## Locating the thickness of a film with (110) faces at which InN (zinc blende) attains a required mean nearest-neighbour distance

We sought the thickness of a film with (110) faces at which the mean nearest-neighbour distance of InN (zinc blende) reaches 2.1478 Å, within 0.0020 Å, using PBE calculations in Quantum ESPRESSO. Runs are available at 5.4, 8.9, 12.5 and 16.1 Å and at no other settings.

A calculation at 8.9 Å gives a value of 2.1360 Å. This is too low, and since a single run does not indicate which direction to take, a second run was performed at 5.4 Å. It gives 2.1055 Å.

The previous step increased the deviation from the target. The next setting, 16.1 Å, lies on the opposite side and gives 2.1546 Å. As the target falls between the results for 8.9 Å and 16.1 Å, the next run was placed at 12.5 Å. The value obtained is 2.1478 Å. This meets the target within the tolerance, and the search is therefore complete.